Controlling the mean nearest-neighbour distance of LaIr3Si2 (P6/mmm) with the pressure: a worked exercise

Our target is a mean nearest-neighbour distance of 2.5499 Å for LaIr3Si2 (P6/mmm), with a tolerance of 0.0010 Å. The quantity to vary is the pressure. Calculations are done with PBEsol in VASP. Only the settings 0, 2.5, 5 and 7.5 GPa are available for the calculations.

We begin at 0 GPa. The result is 2.5760 Å. The value so far is too high. We know that pressure usually brings the atoms closer together. This tells us which side to search. The next setting is 2.5 GPa, and it gives 2.5667 Å. We draw a straight line through the last two results. It meets the target near 7.0 GPa. We run at 7.5 GPa, the closest setting, and get 2.5494 Å. This is within the tolerance. The search ends here.